## Dependence of the transverse strain of GaP (zinc blende) on the strain along [111] under uniaxial stress and choice of a working point

Target: a transverse strain of -0.31 % for GaP (zinc blende), within 0.03 %, reached by adjusting the strain along [111] under uniaxial stress. Method: PET-OMat-S, in UPET 0.3.1. We can perform runs at -2, -1, +1 and +2 %, but at no other settings.

Starting at +1 %, the result is -0.17 %. So far the result is too high. It is known that a crystal that is stretched in one direction usually shrinks across it. The search therefore continues with +2 %, and the calculation returns -0.33 %. With this the target of -0.31 % is met within the tolerance, and the search is complete. If the runs are interpolated, the setting for exactly -0.31 % comes out at roughly +1.88 %.